**Screening crystals of space group Cc for a target mean nearest-neighbour distance**

This search looks among 14 crystals of space group Cc for one whose mean nearest-neighbour distance is 1.842 Å within 0.030 Å, calculating candidates one by one with SevenNet-l3i5 in SevenNet.

Each candidate's mean atomic mass, already known, appears in the table below.

| candidate | mean atomic mass (u) |
|---|---|
| LiNbSO2 | 32.78 |
| TiWO5 | 44.53 |
| Ga2TeSeS | 75.62 |
| HfSiN2O | 50.12 |
| SiGe3O8 | 31.16 |
| HfSi2N4 | 41.53 |
| Zn4SiS6 | 43.81 |
| GeCN2O | 25.73 |
| AlGa2N3 | 34.74 |
| Al3GaSb4 | 79.71 |
| AlAgTeS | 73.63 |
| Mg2SiGeO6 | 24.53 |
| MgZn2O3 | 33.84 |
| FeNi3B3 | 37.76 |

Among crystals of space group Cc, a higher mean atomic mass has mostly gone with a larger mean nearest-neighbour distance in earlier results, which helped direct the search.

1. The search starts with LiNbSO2, for which the mean nearest-neighbour distance is 2.023 Å.
2. To bring the result down, we choose a crystal with a lower mean atomic mass, Mg2SiGeO6 at 24.53 u, which gives 1.757 Å.
3. Following a linear estimate of about 27.17 u for the mean atomic mass, we choose GeCN2O, the closest remaining candidate at 25.73 u, and obtain 1.512 Å.
4. Against the rule of thumb, the step to GeCN2O moved the result away from the target. The mean atomic mass is therefore not all that matters, and we carry on. With the result too low, the search moves to SiGe3O8, whose mean atomic mass of 31.16 u is higher, and obtains 1.844 Å.

This crystal therefore meets the target of 1.842 Å, which completes the search after four runs.